Among 17 crystals that contain sulfur, one is sought whose volume per atom equals 19.21 Å³ within 0.30 Å³. Each candidate is calculated in turn with WC in SIESTA 5.4.2.

The mean atomic mass of each candidate is already known and is listed in the table below.

| candidate | structure | mean atomic mass (u) |
|---|---|---|
| Ga2TeS | P4/mmm | 74.78 |
| ZnPbSeS | R3m | 95.90 |
| Zn5Hg2SeS6 | R3m | 71.39 |
| Ga2S3 | Cc | 47.13 |
| Sn5Se2S3 | R-3m | 84.77 |
| Zr2HfTiSO7 | C2 | 46.07 |
| CoCu2SnS4 | Fmm2 | 54.12 |
| CaCd2S3 | Cmmm | 60.18 |
| Sn2SeS | P4/mmm | 87.11 |
| MgCd2Se2S | P3m1 | 73.19 |
| MgZn2CdSeS3 | Cm | 55.33 |
| CaZnS2 | Pmmn | 42.39 |
| Cd2Hg5S7 | R3m | 103.73 |
| Rb2Pt3S4 | Fmmm | 98.27 |
| Ca2Zn2S3O | Pmm2 | 40.39 |
| Hg5Se2S3 | R-3m | 125.71 |
| Hg2SeS | R-3m | 128.05 |

Earlier results for crystals that contain sulfur show that those with a higher mean atomic mass mostly have a larger volume per atom. This guides the choice of candidates.

Starting with Zn5Hg2SeS6, the search obtains a volume per atom of 21.62 Å³. The result lies above the target, so the search turns to CoCu2SnS4, whose mean atomic mass of 54.12 u is lower. Its calculated value is 19.02 Å³. This is close enough to the target of 19.21 Å³, and the search among the crystals ends here.